At which biaxial strain in the (111) plane does the in-plane stress of CaO (rock salt) reach 2.96 GPa, within 0.40 GPa? We answer this with PBEsol calculations in VASP. We can only run the calculations at -1.6, -0.8, +0.8 and +1.6 %.

At +1.6 %, the first run gives 3.70 GPa.

The current value is too high, and more stretching needs more tensile stress. We therefore try +0.8 % and get 1.90 GPa.

No setting meets the target. +0.8 % and +1.6 % are neighbours, and the target of 2.96 GPa lies between their results. Neither is within the tolerance. The closest is +1.6 %, with 3.70 GPa. A straight line between the two reaches 2.96 GPa at about +1.27 %.